Screening of crystals of four elements for a target formation energy

Target: a formation energy of -1.27 eV/atom, within 0.04 eV/atom, among 14 crystals of four elements. Each candidate is calculated separately with r2SCAN+SOC in the unnamed plane-wave code.

The candidates and their mean nearest-neighbour distance, taken from earlier calculations:

```
candidate,structure,mean nearest-neighbour distance (Å)
TaAlMoC,P6_3mc,2.292
Nb2W2CN3,P3m1,2.172
Cs2PtCl3F3,Fmm2,2.400
TaNbVN3,P-6,2.058
In2AuBiSe2,I-4m2,2.683
MgCu2SiSe4,I-42m,2.366
Hf2Pb2P3Cl3,P-6m2,2.711
ScGa2BN4,P3m1,1.817
TiNbSi2Ge2,F222,2.577
AlGaW2S8,Cm,2.321
Nb2V2CN3,P3m1,2.123
AgAuPdSn2,P3m1,2.744
Ti3TaAl2N2,P3m1,2.273
Ti2Pd3MoGe3,Amm2,2.540
```

Earlier results for crystals of four elements show that those with a larger mean nearest-neighbour distance mostly have a higher formation energy. This guides the choice of candidates. Starting with TaAlMoC gives -0.40 eV/atom. This is too high, so a crystal with a smaller mean nearest-neighbour distance is next: TaNbVN3, with a mean nearest-neighbour distance of 2.058 Å. It gives -1.24 eV/atom. This is within the tolerance of the target, so this crystal is the one sought.